Which pressure brings the heat capacity at 300 K of BeO (wurtzite) to 12.72 J/(K·mol of atoms), give or take 0.04 J/(K·mol of atoms)? The answer comes from PBEsol calculations in VASP 6.6.1. The data set covers 0, 3, 6 and 12 GPa and no intermediate settings.

A first calculation at 0 GPa yields 12.94 J/(K·mol of atoms).

With the first run at an extreme setting and a result above the target, there is no room to go further out. The search continues with 3 GPa and obtains 12.72 J/(K·mol of atoms). With the target of 12.72 J/(K·mol of atoms) met within the tolerance, the search ends.